Picking a crystal by mean nearest-neighbour distance from crystals of space group P-4m2

I go through 13 crystals of space group P-4m2 one by one, calculating the mean nearest-neighbour distance with MACE-MPA-0 in MACE, until one is within 0.040 Å of 2.509 Å.

The mean atomic mass is already known for every candidate:

```
candidate	mean atomic mass (u)
CsYCdN2	72
Al3GaSb4	80
KTiCuN2	36
MnFeCo2Ni4	58
RbScCuN2	44
ZrSO	46
TiSi3C4	23
Li4Ti2SiGeO10	21
GeSnPb2	151
La2MoSbS2	93
TaAlO4	45
La2ZnNiSb4	111
ZrHfTi2O8	41
```

I go by a trend from earlier results for crystals of space group P-4m2: the ones with a higher mean atomic mass mostly also have a larger mean nearest-neighbour distance.

I start with RbScCuN2: 2.304 Å. Below target, so I go to MnFeCo2Ni4, with a higher mean atomic mass of 58 u, and get 2.500 Å. That is the one. I stop here.